The strain along [111] under uniaxial stress at which Si (diamond) reaches the wanted mean nearest-neighbour distance

Our aim was to tune the strain along [111] under uniaxial stress until the mean nearest-neighbour distance of Si (diamond) came within 0.0007 Å of 2.3710 Å. All runs were done in MACE with MACE-MPA-0. Only the settings -1.6, -0.8, 0, +0.8 and +1.6 % were possible for the runs.

We started at 0 % and got 2.3675 Å. Since stretching a crystal usually moves its atoms apart and our value was too low, it made sense to try +0.8 % next. That run gave 2.3692 Å. A linear estimate based on the last two runs gives about +1.65 %. We ran +1.6 %, as close to that as possible, and obtained 2.3710 Å. This is close enough to 2.3710 Å, and we are done after three runs.